The task is to find, among 9 crystals of space group R3m, one whose density is 4.978 g/cm³ to within 0.100 g/cm³. Each candidate is calculated in turn with PBE in VASP. The mean atomic mass is already known for every candidate, as listed below.

```
candidate,mean atomic mass (u)
Ga3In2P5,59.4
MnBiO3,62.4
Zr3Ti2Pb5O15,65.8
Ni2PBr,57.1
HgPb4Te4Se,161.9
AlGa6Sb4As3,82.7
HfSnPb2O6,80.8
GaIn3SbAs3,95.1
Ti2AlCo,45.4
```

We can be guided by a trend seen before in crystals of space group R3m: those with a higher mean atomic mass mostly have a higher density. A calculation for HfSnPb2O6 comes first and yields 9.276 g/cm³. The result is above the target. The next candidate should have a lower mean atomic mass, so we take Ti2AlCo (45.4 u) and obtain 4.999 g/cm³. This is the crystal we were looking for, so the search ends after two runs.